## Determination of the biaxial strain in the (0001) plane that gives Mg (hcp) a prescribed c-axis product of resistivity and mean free path

This entry determines the biaxial strain in the (0001) plane at which Mg (hcp) attains a c-axis product of resistivity and mean free path of 9.86 ×10⁻¹⁶ Ω m², within a tolerance of 0.08 ×10⁻¹⁶ Ω m². The calculations use PBEsol and were run in the unnamed code. Calculations can be performed only at the following settings: -3, -1.5, 0, +1.5 and +3 %.

Starting at 0 %, one obtains 8.52 ×10⁻¹⁶ Ω m². As the result is too low and its dependence on the setting is not yet known, a second run is carried out at -3 %. The value obtained is 8.27 ×10⁻¹⁶ Ω m².

Since the result departed further from the target, the setting is moved the other way, to +3 %, which yields 9.87 ×10⁻¹⁶ Ω m². The target is reached at +3 %, with 9.87 ×10⁻¹⁶ Ω m². A total of three runs was needed. Exactly 9.86 ×10⁻¹⁶ Ω m² would, on interpolation between the runs, correspond to a setting of about +2.98 %.